## Effective electron mass among crystals of four elements

Which of these 9 crystals of four elements has an effective electron mass of 1.349 mₑ, within 0.050 mₑ? Each candidate is calculated in turn, with PBE in CP2K. From earlier calculations, the band gap is known for every candidate. It is listed below.

\begin{tabular}{lr}
\hline
candidate & band gap (eV) \\
\hline
K6NbPSe8 (R3) & 1.71 \\
Na3YMgSe4 (P-43m) & 2.02 \\
Al5Ga3As7P (Cm) & 1.20 \\
CaZrAl2O6 (P4/mmm) & 1.77 \\
YSc2GaN4 (P2/m) & 0.55 \\
HfZn2SnO6 (R3) & 2.48 \\
Lu2InSbO6 (R3) & 2.30 \\
SrZrAl2O6 (R32) & 3.53 \\
Si2AsP3O14 (P1) & 3.26 \\
\hline
\end{tabular}

Earlier data on crystals of four elements help here. Those with a larger band gap tend to have a larger effective electron mass. So the band gap points to the next candidate. CaZrAl2O6 is calculated first. It gives 0.602 mₑ. The value falls short. The choice moves to a larger band gap: Si2AsP3O14, at 3.26 eV. It gives 0.711 mₑ. Too low. Next comes a crystal with a larger band gap, SrZrAl2O6 (3.53 eV). Result: 1.398 mₑ. That is close enough to 1.349 mₑ. This crystal is the answer.